We seek the pressure at which HfRh3 (Cu3Au type) has a density of 13.73 g/cm³, within 0.03 g/cm³. The calculations use PET-MAD-S 1.6 in UPET 0.3.1. Only the following settings can be computed: 0, 4, 8 and 12 GPa.

The first run is at 12 GPa. It gives 14.17 g/cm³. The value so far is too high. We know that pressure raises the density. The next setting is therefore 8 GPa. It gives 13.95 g/cm³.

Draw a straight line through the last two points. It meets the target near 4.0 GPa. At 4 GPa, the closest setting, we get 13.72 g/cm³. The result is close enough to 13.73 g/cm³. No further run is needed.